### Looking through crystals that contain oxygen for a given band gap

We look among 10 crystals that contain oxygen for one with a band gap of 2.8 eV, within 0.2 eV. The band gap is calculated with revPBE in Quantum ESPRESSO 7.5, one candidate after another. Before these calculations, the structures were relaxed with a different method, PBEsol.

Before the search begins, the mean atomic mass is known for all candidates. The values are listed below.

| candidate | structure | mean atomic mass (u) |
|---|---|---|
| Ba2HfTiO6 | P4/mmm | 60 |
| ZrNbPb2O6 | Pmm2 | 69 |
| Y2Si2O7 | C2/m | 31 |
| GaIn3O6 | R3 | 51 |
| TiSi2O6 | C2 | 22 |
| InCuO2 | P6_3/mmc | 53 |
| Pb6O | P-31c | 180 |
| CdCu2SnO4 | C2/m | 53 |
| Al2GaInO6 | R3 | 33 |
| CaZr3Pb2O9 | Amm2 | 58 |

Earlier results for crystals that contain oxygen show that those with a higher mean atomic mass mostly have a smaller band gap. We use this to guide the choice among the candidates.

We begin with ZrNbPb2O6, whose band gap comes out at 0.0 eV. To raise the value, the next candidate is TiSi2O6, with a lower mean atomic mass, namely 22 u. Its result is 4.3 eV. A linear estimate based on the last two points places the target at a mean atomic mass of roughly 38 u. We therefore calculate Al2GaInO6, whose mean atomic mass of 33 u is closest, and obtain 3.2 eV. Since the value is too high, we choose GaIn3O6, which has a higher mean atomic mass of 51 u. The calculation yields 1.5 eV. Here the search stops with no hit. The rule behind the search, applied to the results gathered so far, calls for a mean atomic mass between 33 u and 51 u. No candidate left untried lies between these bounds. The best result obtained is still that of Al2GaInO6, which gave 3.2 eV.